This section describes how I searched 14 crystals that contain indium for a longitudinal speed of sound of 4.4 km/s (within 0.1 km/s), computing the longitudinal speed of sound for each candidate in turn with r2SCAN+rVV10 in VASP 6.6.1.

The table below gives the known mean atomic mass for every candidate.

\begin{tabular}{lr}
\hline
candidate & mean atomic mass (u) \\
\hline
InSb (wurtzite) & 118.3 \\
In4AsP3 (P-43m) & 78.4 \\
InP (zinc blende) & 72.9 \\
InSb (zinc blende) & 118.3 \\
GaIn3Sb4 (P-43m) & 112.7 \\
GaInN2 (R-3m) & 53.1 \\
In3As2P (I-4m2) & 87.5 \\
InP (wurtzite) & 72.9 \\
InAuO2 (R-3m) & 85.9 \\
ZrIn3 (Cu3Au type) & 108.9 \\
InN (wurtzite) & 64.4 \\
InAs (zinc blende) & 94.9 \\
InAs (wurtzite) & 94.9 \\
InAs (Pa-3) & 94.9 \\
\hline
\end{tabular}

Among crystals that contain indium, a higher mean atomic mass has mostly gone with a lower longitudinal speed of sound in earlier results, and I chose candidates accordingly. The first candidate is InAs (Pa-3), whose longitudinal speed of sound comes out as 4.1 km/s. To raise the result, I turned to In3As2P, which has a lower mean atomic mass of 87.5 u. Its result is 4.4 km/s. This crystal is therefore the one I was looking for.